**The effective electron mass of crystals that contain indium and a search for a set value**

Goal: an effective electron mass of 0.280 mₑ, within 0.009 mₑ, among 9 crystals that contain indium. Candidates are calculated singly with LDA in CP2K. All calculations start from structures that had been relaxed with PBEsol.

Table: minimum direct gap for each candidate, taken from earlier calculations.

| candidate | structure | minimum direct gap (eV) |
|---|---|---|
| TiZnIn2N4 | P-6m2 | 0.5 |
| ScAlIn2N4 | P3m1 | 1.0 |
| Zn2AlGa2InO8 | Pm | 1.4 |
| Al4In3As4P3 | R3m | 0.7 |
| AlInO3 | R3c | 2.3 |
| GaInSe2 | Pmn2_1 | 1.0 |
| In2Ag2GeS6 | Cc | 0.6 |
| ScAl3In2N6 | P31m | 2.4 |
| ScInN2 | P-3m1 | 1.0 |

Earlier results for crystals that contain indium show that those with a larger minimum direct gap mostly have a larger effective electron mass. This guides the choice of the next candidate.

1. We start with Zn2AlGa2InO8 and obtain 0.221 mₑ.
2. Too low, so we move to a larger minimum direct gap. For AlInO3, with 2.3 eV, the result is 0.286 mₑ.

This crystal is the one sought, and the search ends.